Search over biaxial strain in its plane for CdMoSeO6 (single layer). Goal: film height 7.811 Å ± 0.005 Å. Each run uses PBEsol in VASP 6.6.1. The available settings are limited to 0, +0.5, +1 and +1.5 %.

The first run, at 0 %, gives 7.839 Å. Run one sat at the edge of the available settings and came out too high. With one side left to search, +1 % is next. Result: 7.775 Å. From a straight line through the two latest results, the target is expected near +0.44 %. At +0.5 %, the nearest setting available, the result is 7.808 Å. The target is 7.811 Å, and this result is within tolerance. The search ends after three runs.